Take AlCu2Ag (R3m). Which pressure gives it a volume per atom of 13.487 Å³, to within 0.030 Å³? We'll find out by running r2SCAN in VASP 6.6.1. Runs are possible at 0, 1.5, 3, 4.5 and 6 GPa. That's the full list.

At 0 GPa, the result is 13.651 Å³. That's our starting point. The last value was too high. We know pressure lowers the volume per atom. That tells us the side to search. 3 GPa is next, and it gives 13.364 Å³. Put a straight line through those two points. The target sits at roughly 1.7 GPa. We run 1.5 GPa, the nearest setting, and get 13.503 Å³. That is within the tolerance. We stop here.